Among 11 crystals that contain aluminium, which one has a volume per atom of 11.5 Å³, to within 0.8 Å³? Candidates are calculated one after the other with PBEsol in GPAW.

For all candidates, the mean atomic mass is available in advance. The values are as follows.

| candidate | structure | mean atomic mass (u) |
|---|---|---|
| Al2Ga | CdI2 type | 41 |
| CsAlS2 | C2/c | 56 |
| AlGaIn2Sb4 | Pmm2 | 102 |
| AlSb | I-4m2 | 74 |
| AlCuAgPt | Pmmm | 98 |
| LaScAl2O6 | P4/mmm | 33 |
| MnAl2B6 | C2/m | 19 |
| AlMoN2 | P3m1 | 38 |
| Al4Co2NiIr | Pmmm | 60 |
| Li9Al4 | C2/m | 13 |
| Al4NiRu | R-3m | 45 |

The selection of candidates is guided by earlier results for crystals that contain aluminium, in which a higher mean atomic mass mostly goes with a larger volume per atom.

Starting with LaScAl2O6, the result obtained is 10.1 Å³.

This is too low, so a crystal with a higher mean atomic mass is chosen next: AlMoN2, with a mean atomic mass of 38 u. It gives 11.1 Å³.

With this result the search is complete after two runs. The crystal matches 11.5 Å³ within the tolerance.